Locating the biaxial strain in the (010) plane that sets the maximum zone-centre phonon frequency without LO shift of Al3GaO6 (Cm)

The question was at which biaxial strain in the (010) plane the maximum zone-centre phonon frequency without LO shift of Al3GaO6 (Cm) comes to 874 cm⁻¹, within 4 cm⁻¹. We answered it with PET-MAD-S 1.6 calculations in UPET. Runs can be performed at -4.5, -3, -1.5 and 0 %, and at no other setting.

The initial run at -4.5 % resulted in 903 cm⁻¹. The search began at an extreme setting. That run gave a value above the target. All remaining candidates therefore lie on one side. The next run, at -1.5 %, gives 843 cm⁻¹. From the last two runs, a linear estimate puts the target at about -3.0 %. The run at the nearest setting, -3 %, yielded 873 cm⁻¹. This meets the tolerance. In total, the search required three runs.